Calculations with revTPSS in VASP 6.6.1 are made for one candidate at a time, to find which of 12 crystals of space group P6_3/mmc that contain carbon has a density of 4.86 g/cm³ within 0.20 g/cm³. The mean atomic mass of each candidate is already known and is listed below.

| candidate | mean atomic mass (u) |
|---|---|
| TiC | 30 |
| GaMo2C | 68 |
| Cr2AlC | 36 |
| Zr2AlC | 55 |
| Nb2AlC | 56 |
| HfC | 95 |
| Mo2AlC | 58 |
| V2AlC | 35 |
| Nb4AlC3 | 54 |
| Ti2CS | 35 |
| Nb2GaC | 67 |
| ZrC | 52 |

Earlier results for crystals of space group P6_3/mmc that contain carbon indicate that a higher mean atomic mass mostly comes with a higher density, and the candidates are chosen with this in mind. Mo2AlC is calculated first and yields 7.30 g/cm³. As the value is too high, Ti2CS is calculated next, its mean atomic mass being lower at 35 u. The result is 4.69 g/cm³. This crystal is therefore the one sought, and the search is ended.